Question: which of 15 crystals of two elements has a bulk modulus of 77.07 GPa, within 10.00 GPa? The bulk modulus is calculated one candidate at a time with PBE+rVV10L in VASP.

From earlier calculations, the mean nearest-neighbour distance of each candidate is known:

| candidate | mean nearest-neighbour distance (Å) |
|---|---|
| CdSe (wurtzite) | 2.67 |
| SnC (rock salt) | 2.39 |
| GaAs (zinc blende) | 2.48 |
| MoSe2 (CdI2 type) | 2.56 |
| InSb (zinc blende) | 2.86 |
| MgBr2 (CdI2 type) | 2.69 |
| TaCu (P4/mmm) | 2.76 |
| MgI2 (CdI2 type) | 2.93 |
| CdS (wurtzite) | 2.55 |
| Si5Sn (P3m1) | 2.40 |
| MoSe2 (R3m) | 2.54 |
| InAs (zinc blende) | 2.67 |
| TiN (rock salt) | 2.12 |
| AlN (rock salt) | 2.03 |
| InN (rock salt) | 2.35 |

Among crystals of two elements, a larger mean nearest-neighbour distance has mostly gone with a lower bulk modulus in earlier results. The search uses this to pick candidates.

Starting with GaAs: 63.84 GPa.

Too low. Si5Sn, whose mean nearest-neighbour distance is 2.40 Å, is smaller in mean nearest-neighbour distance and gives 75.88 GPa.

That is within the tolerance around the target of 77.07 GPa, so this crystal is the answer. The search took two runs.